# Finding the pressure at which CaMg2As2 (P-3m1) reaches a target mean nearest-neighbour distance

We search for the pressure at which the mean nearest-neighbour distance of CaMg2As2 (P-3m1) equals 2.6546 Å within 0.0020 Å, using LDA in CP2K 2026.2. Runs can only be done at 0, 1, 2, 3 and 4 GPa. Nothing in between is available.

A first run at 0 GPa gives a value of 2.7035 Å. We know that pressure usually brings the atoms closer together. With the value so far too high, the next setting to try is 1 GPa. It gives 2.6899 Å.

Joining the last two results by a straight line gives about 3.6 GPa for the target. At 4 GPa, the nearest setting, the result is 2.6558 Å. This meets the tolerance, which ends the search after three runs.